At which biaxial strain in the (0001) plane does the mean nearest-neighbour distance of NbN (WC type) reach 2.2472 Å, within 0.0010 Å? Calculations with PET-MAD-S 1.6 in UPET answer this. Sampling is restricted to -1, 0, +1 and +2 %, with nothing in between.

With 0 % as the starting point, the value is 2.2373 Å. Next is +2 %, chosen because stretching a crystal usually moves its atoms apart and the value so far is too low. It gives 2.2572 Å.

By a linear estimate, the target lies at about +1.0 %. Running at the nearest setting, +1 %, yields 2.2472 Å. The target of 2.2472 Å is met within the tolerance, and the search is complete after three runs.